To locate the strain along [0001] under uniaxial stress at which AlInAs2 (R3m) attains a minimum direct gap of 0.805 eV within 0.009 eV, we performed LDA calculations in SIESTA 5.4.2 at several settings. Within the present set of calculations, the setting can take only the values -3, -2, -1 and 0 %, and values in between are not accessible.

A first calculation at 0 % gives a value of 0.669 eV. The extreme setting used in the first run produced a value that was too low, which leaves only one side of the range open. The run with -1 % follows and gives 0.740 eV.

A straight line through the last two runs reaches the target at about -1.9 %. The nearest available setting is -2 %, and there the calculation gives 0.801 eV. That is close enough to the target, so the search stops at this point, having taken three runs.